Among 11 crystals of space group Pm that contain nitrogen, which one comes to a shear modulus of 111 GPa, within 4 GPa? To find out, PET-OMAD-S calculations are run in UPET, one crystal at a time.

The formation energy of each candidate is known from earlier calculations:

| candidate | formation energy (eV/atom) |
|---|---|
| YAl6GaN8 | -1.302 |
| ZnIn2SnN4 | -0.012 |
| Si3Ge2SnN8 | -0.566 |
| Hf6CN3 | -1.445 |
| ZrHf3Ti2N6 | -1.931 |
| Al2Ga2SbN3 | -0.476 |
| ZnAl2SnN4 | -0.718 |
| Hf4Ti2C3N3 | -1.501 |
| ZnGa2SnN4 | -0.301 |
| Al2Ga2P3N | -0.411 |
| Al2Ga2PN3 | -0.709 |

Earlier results for crystals of space group Pm that contain nitrogen show that those with a higher formation energy mostly have a lower shear modulus. This guides the choice of the next candidate.

The first candidate is Si3Ge2SnN8, with a shear modulus of 75 GPa. Since the value lies below the target, we take YAl6GaN8, whose formation energy is lower at -1.302 eV/atom. Its result is 75 GPa. Too low, so a lower formation energy is wanted next. Hf4Ti2C3N3, with -1.501 eV/atom, gives 170 GPa. A straight line through the last two results puts the target at a formation energy of about -1.377 eV/atom. Of the crystals left, Hf6CN3 comes nearest, at -1.445 eV/atom, and gives 110 GPa. This crystal is the one that was looked for, so the search stops here.